TaNbSb2O10 (Pm): density as controlled by biaxial strain in the (100) plane

The question addressed here is what biaxial strain in the (100) plane gives TaNbSb2O10 (Pm) a density of 5.770 g/cm³, to within 0.010 g/cm³. Each step is a calculation with PET-OMAD-S, carried out in UPET. The available settings are limited to -1.5, -0.75, 0, +0.75 and +1.5 %.

Run 1 is at 0 % and gives 5.823 g/cm³.

It is known that stretching a crystal usually lowers its density. As the value at this point was too high, +1.5 % was chosen next and returned 5.710 g/cm³.

A straight line through the last two runs reaches the target at about +0.70 %. The nearest available setting is +0.75 %, which gives 5.768 g/cm³.

This meets the target within the tolerance, and the search finished after three runs.